Which share of As replaced by P gives Al2Ga2InAs5 (Cm) a density of 4.553 g/cm³, within 0.050 g/cm³? We find out by calculation with PBE in VASP 6.6.1. Runs are available only at 0, 20, 60, 80 and 100 %.

The starting point is 60 %. There the value is 3.986 g/cm³.

This value is too low. One run does not show which way to go. So a second run is made at 100 %, and it gives 3.519 g/cm³.

The last two runs define a straight line. That line hits the target at roughly 11 %. The run at 20 %, the nearest setting, gives 4.405 g/cm³.

By a linear estimate, the target lies at about 7 %. The nearest setting available is 0 %, which yields 4.588 g/cm³.

That result is close enough to the target of 4.553 g/cm³. The search stops here.